Which of 12 crystals of two elements has a density of 9.2 g/cm³, within 0.4 g/cm³? The density is calculated with PBE in VASP, one candidate at a time. For every candidate, the mean atomic mass is known in advance, as listed here.

| candidate | mean atomic mass (u) |
|---|---|
| Sc3Si2 (R-3c) | 38 |
| SiTe3 (Im-3m) | 103 |
| AlAs5 (P6/mmm) | 67 |
| ZnRe (WC type) | 126 |
| Ni4Cu (P6_3/mmc) | 60 |
| InF (wurtzite) | 67 |
| Ta2C3 (P-3m1) | 80 |
| CdTe4 (I4/mmm) | 125 |
| CsI (Cmmm) | 130 |
| Ni2S3 (P-3m1) | 43 |
| CaF (rock salt) | 30 |
| NaCu (P4/mmm) | 43 |

Earlier results for crystals of two elements show that a higher mean atomic mass mostly comes with a higher density. This trend guides the choice of candidates.

Candidate 1 is Ni2S3, and the result is 4.5 g/cm³.

Too low. Moving to a higher mean atomic mass, the next candidate is Ta2C3 (80 u), with a result of 13.0 g/cm³.

From a straight line through the last two results, the target corresponds to a mean atomic mass of about 63 u. The nearest candidate left is Ni4Cu, with 60 u. It gives 8.9 g/cm³.

This matches the target within the tolerance, so this crystal is the one sought.